**A search over crystals that contain magnesium for a chosen band gap**

In this exercise we look among 12 crystals that contain magnesium for one with a band gap of 1.7 eV, within 0.2 eV. The band gap is calculated for one candidate at a time with PBEsol+D3(BJ)-ATM in the unnamed code.

The table below lists the mean nearest-neighbour distance of every candidate, taken from earlier calculations.

| candidate | structure | mean nearest-neighbour distance (Å) |
|---|---|---|
| MgF2 | rutile | 1.978 |
| MgCl2 | rutile | 2.465 |
| CaMg2Sb2 | P-3m1 | 2.880 |
| NaMgAs | P4/nmm | 2.735 |
| NaMgP | P4/nmm | 2.655 |
| MgS | rock salt | 2.564 |
| MgH2 | rutile | 1.905 |
| MgBr2 | rutile | 2.620 |
| CaMg2Bi2 | P-3m1 | 2.949 |
| MgSiAs2 | I-42d | 2.401 |
| Mg4TeSe3 | Pm-3m | 2.756 |
| Mg2AlTl | F-43m | 3.017 |

Earlier results for crystals that contain magnesium show that those with a larger mean nearest-neighbour distance mostly have a smaller band gap, and we use this to guide the choice of candidates. As a first candidate we take Mg2AlTl, which gives 0.0 eV. Too low. A crystal with a smaller mean nearest-neighbour distance should bring us closer, so we try NaMgAs with 2.735 Å, which gives 1.2 eV. A straight line through the last two results puts the target at a mean nearest-neighbour distance of about 2.617 Å. Nearest remaining: MgBr2 (2.620 Å), which gives 3.2 eV. Too high. A crystal with a larger mean nearest-neighbour distance should bring us closer, so we try NaMgP with 2.655 Å, which gives 1.8 eV. That makes this crystal the one sought, and no further candidates need to be checked.